# Searching crystals of space group R-3m that contain sulfur for a given minimum direct gap

Task: among 11 crystals of space group R-3m that contain sulfur, find one with a minimum direct gap of 1.487 eV, within 0.100 eV. The minimum direct gap is calculated one candidate at a time with r2SCAN in VASP. Structures come from an earlier relaxation with PBEsol. The mean atomic mass is already known for every candidate:

```
candidate  mean atomic mass (u)
RbLaS2                       72
Pb5SeS4                     124
NaInS2                       50
HgPbS2                      118
RbYS2                        60
SnPb4S5                     111
Pb2SeS                      131
RbScS2                       49
SrCd4S5                      70
HgPb3S4                     119
AgBiS2                       95
```

Earlier results for crystals of space group R-3m that contain sulfur show that a higher mean atomic mass mostly goes with a smaller minimum direct gap. This guides the choice. Pb5SeS4 comes first, with a minimum direct gap of 0.555 eV. The last result is below the target, so the search moves to a lower mean atomic mass. AgBiS2, with 95 u, gives 1.463 eV. This is the crystal that was looked for.